GaN5O14 (I-4): adjusting pressure to reach a required band gap

We seek the pressure for which the calculated band gap of GaN5O14 (I-4) equals 1.842 eV within 0.020 eV. All runs use rev-vdW-DF2 in Quantum ESPRESSO 7.5. Only the settings 0, 1.5, 3 and 4.5 GPa can be computed.

At 0 GPa, the starting point, the result is 1.533 eV. Since the first run sat at the end of the available range and fell short of the target, the remaining candidates all lie on one side. 3 GPa is taken next and yields 1.851 eV. This is within the tolerance, so the search ends.